# Searching crystals of space group R3 for a target density

Which of 12 crystals of space group R3 has a density of 14.0 g/cm³, within 0.2 g/cm³? We calculate the density with vdW-DF-C09 in SIESTA 5.4.2, one candidate at a time.

The table gives the known mean atomic mass of each candidate.

| candidate | mean atomic mass (u) |
|---|---|
| Li2TaSbO6 | 41.3 |
| Na2TaNbO6 | 41.6 |
| Ga2InAs3 | 79.8 |
| NaV2HO6 | 22.2 |
| Ge3Sn3N8 | 49.0 |
| V2CuHO6 | 26.2 |
| Na2NbBiO6 | 44.4 |
| Ir4Si3Ge | 115.7 |
| Li2TaNbO6 | 38.4 |
| Hf3Ge3N8 | 61.8 |
| Ru4Si3Ge | 70.1 |
| Ga2InP3 | 57.9 |

Among crystals of space group R3, earlier results show that a higher mean atomic mass mostly goes with a higher density. This guides the choice.

The first calculation treats Ru4Si3Ge and yields 8.7 g/cm³. The result stays under the target. The next candidate, Ir4Si3Ge, has a higher mean atomic mass (115.7 u) and gives 14.0 g/cm³. This crystal is the one the search looks for, and the search ends after two runs.